**Search among films with (100) faces for a crystal with a given ionisation energy**

Calculations with HSEsol in VASP were run on one candidate at a time to find which of 12 films with (100) faces had an ionisation energy of 5.2 eV, within 0.2 eV. Structural relaxation had been done earlier with PBEsol, and those structures were used as input. The following values of band gap, one per candidate, came from earlier calculations.

```
candidate          crystal structure                    film  band gap (eV)
SiGe(100)                       Pmma         5.9 Å, H-capped          2.158
Ca2ZrGeB2P2(100)                   –  8 Å, Zr at the surface          0.445
LaNbSi2O8(100)                 I-4m2                  10.3 Å          3.911
ScAlAsP(100)                  Pmn2_1                   6.1 Å          1.450
BaZnSO(100)                     Cmcm                   3.9 Å          3.783
SiO2(100)                     rutile                  14.7 Å          6.479
ZrO2(100)                   P4_2/nmc                   3.6 Å          5.105
LiCuBr2(100)                  Pmn2_1                   8.0 Å          3.697
Sr2Zn2BiAsF2(100)                  –  8 Å, Bi at the surface          0.674
Si3GeSn2(100)                  I-4m2         8.3 Å, H-capped          1.489
In4AsPN2(100)                      –  8 Å, As at the surface          1.595
Sc2GeTe2Se2(100)                Imm2                   8.4 Å          1.004
```

Earlier results for films with (100) faces showed that those with a larger band gap mostly had a higher ionisation energy. This guided the choice of candidates.

The first candidate was In4AsPN2(100), with an ionisation energy of 5.8 eV.

The value was too high. The search moved to a smaller band gap with Sc2GeTe2Se2(100) (1.004 eV), which gave 4.8 eV.

A straight line through the last two results gave about 1.240 eV for the band gap at the target. The candidate left closest to this was ScAlAsP(100), at 1.450 eV, and it gave 5.1 eV.

The tolerance was met with this crystal, and the search ended.